The aim was a minimum direct gap of 2.32 eV for ZrTi3O8 (P-4m2), with a tolerance of 0.02 eV, reached by varying the biaxial strain in the (001) plane. All runs were done in GPAW at the PBE level. Runs were available for -2.4, -1.2, 0, +1.2 and +2.4 %, and only for these.

A first run was made at +2.4 %. It gave 2.11 eV.

Next came +1.2 %, which gave 2.16 eV. It was chosen because the first run, made at an extreme setting, had given a value that was too low, leaving settings on one side only.

From the last two runs, a linear estimate placed the target near -2.6 %. Since -2.4 % was the closest available setting, it was used, giving 2.43 eV.

The straight line through the last two points crossed the target at about -0.9 %. At -1.2 %, the nearest setting, the result was 2.32 eV.

This lay close enough to 2.32 eV, and the search was ended after four runs.